### Which of the crystals that contain manganese has the wanted maximum atomic spin moment

The question was which of 10 crystals that contain manganese had a maximum atomic spin moment of 3.2 μB, within 0.1 μB. We calculated the maximum atomic spin moment one candidate at a time, with PBE in VASP 6.6.1. We started from earlier results. The table gives the volume per atom for each candidate.

```
candidate	volume per atom (Å³)
YMn2Sb2 (P-3m1)	24.49
MnCr5Sb3 (Imm2)	17.56
VMnB4 (Pmmm)	7.71
MnTlNi2 (Heusler)	14.44
MnFe2Co8Ni (Cmm2)	11.19
MnS2 (Pnnm)	14.18
V6Mn2Co4C (Fd-3m)	11.58
BaMgMnO3 (Imm2)	13.85
Sr2MnGa3As4 (P2/m)	25.18
SrMnCu9P4 (C2/m)	14.39
```

Among crystals that contain manganese, a larger volume per atom had mostly gone with a larger maximum atomic spin moment in earlier results. We used this to choose.

The first candidate was VMnB4. Its maximum atomic spin moment came out as 1.7 μB. This was too low. We picked SrMnCu9P4, with a larger volume per atom of 14.39 Å³. The result was 3.1 μB. This was the crystal we were looking for. The search stopped.